### A target effective hole mass among crystals that contain germanium

Which of 9 crystals that contain germanium has an effective hole mass of 1.9 mₑ, within 0.1 mₑ? The effective hole mass is calculated with SCAN in VASP 6.6.1, one candidate at a time. The structures used here had earlier been relaxed with r2SCAN. From earlier calculations, the band gap of every candidate is already known.

```
candidate             band gap (eV)
ZnGeO3 (R3c)                   2.26
GeSn3O8 (P312)                 2.76
ZrTiGe2O6 (Amm2)               2.74
ZnCdGe2O6 (R3)                 1.83
TiSi2Ge4SnO16 (Pmm2)           2.19
Ge3Sb2Te3Se3 (Cm)              0.44
LaGeNO2 (I2_12_12_1)           0.36
SiGeO4 (P2_1/c)                3.80
SiGe4SnC6 (Cm)                 1.53
```

Earlier results for crystals that contain germanium link band gap and effective hole mass: where the band gap is larger, the effective hole mass is mostly larger. This rule guides the search. First up is GeSn3O8, with a result of 4.3 mₑ. That lies above the target. Choosing a smaller band gap leads to LaGeNO2, at 0.36 eV, which gives 1.2 mₑ. The value falls short, so the next candidate has a larger band gap: Ge3Sb2Te3Se3 (0.44 eV), giving 0.2 mₑ. The result for Ge3Sb2Te3Se3 moved away from the target, against the rule of thumb, so band gap is not all that counts. The search goes on. Since the value is too low, ZnCdGe2O6 follows, with its larger band gap of 1.83 eV. The result is 1.9 mₑ. This crystal is the one that was looked for, so the search ends here.